The lattice parameter c of CSO (R3m) as a function of the pressure

To find the pressure for which the lattice parameter c of CSO (R3m) equals 5.543 Å within 0.020 Å, we run a series of optPBE-vdW calculations in VASP. We can run calculations at 0, 2, 4, 6 and 8 GPa, and at no other settings.

The search begins at 0 GPa, with a result of 5.886 Å. It is well established that pressure usually shortens the lattice parameters. With the current value too high, the sensible next choice is 2 GPa, and it yields 5.702 Å. A linear estimate from the last two results puts the target near 3.7 GPa. We therefore run at 4 GPa, the closest available setting, and obtain 5.603 Å. A linear estimate through the two most recent results points to about 5.2 GPa. At 6 GPa, the nearest setting available, we get 5.535 Å. That is within the tolerance, so the search stops here.